Calculations with PET-OMat-S in UPET serve to locate the biaxial strain in the (110) plane at which AlB3N4 (P-4m2) reaches an in-plane stress of 17.6 GPa, within 2.0 GPa. Runs are possible at -3, -1.5, +1.5 and +3 % only, so the answer has to be one of these settings.

With the setting at -3 %, the first result is -21.6 GPa.

It is known that more stretching needs more tensile stress. With the current value too low, this points to +1.5 %, and the result there is 9.0 GPa.

A straight line through the last two runs reaches the target at about +2.8 %. The nearest available setting is +3 %, which gives 17.3 GPa.

That result lies close enough to 17.6 GPa, so no further run is needed.

The table that follows gives every run in the sequence in which it was carried out.

```
strain (%)  in-plane stress (GPa)
-3                          -21.6
1.5                           9.0
3                            17.3
```